## Matching a wanted shear modulus within a set of crystals of space group P-3m1 that contain platinum

Among 12 crystals of space group P-3m1 that contain platinum, a crystal with a shear modulus of 21.47 GPa, within 1.00 GPa, is sought. The candidates are calculated individually with PET-OMAD-S in UPET. Previous calculations give the following formation energies for the candidates.

```
candidate   formation energy (eV/atom)
AgPtBi2                          -0.14
Sc3Au2Pt                         -0.95
PdPtTe2                          -0.27
Cs2PtC2                          -0.05
ZnPtSn2                          -0.36
Ga3Pt2                           -0.60
CuPtSn2                          -0.35
ZnAl2Pt                          -0.43
BaSrPt2As2                       -0.96
Al2InPt                          -0.43
ZnPtGe2                          -0.22
K2PtC2                           -0.03
```

In earlier results for crystals of space group P-3m1 that contain platinum, the formation energy and the shear modulus mostly move in opposite directions, so that a higher formation energy tends to accompany a lower shear modulus. This informs the choice of candidate.

For the first candidate, Sc3Au2Pt, the shear modulus comes out as 42.28 GPa. The value lies above the target. Moving to a higher formation energy, the next choice is PdPtTe2 (formation energy: -0.27 eV/atom), with the result 23.30 GPa. A straight line through the last two results puts the target at a formation energy of about -0.20 eV/atom. Of the remaining candidates, ZnPtGe2 comes closest (-0.22 eV/atom), and it gives 12.89 GPa. For the target of 21.47 GPa, the formation energy should lie between -0.27 eV/atom and -0.22 eV/atom, according to the results obtained and the rule applied throughout the search. No untried candidate falls within that window, and the search therefore ends here without a result. The closest value, 23.30 GPa, was found for PdPtTe2.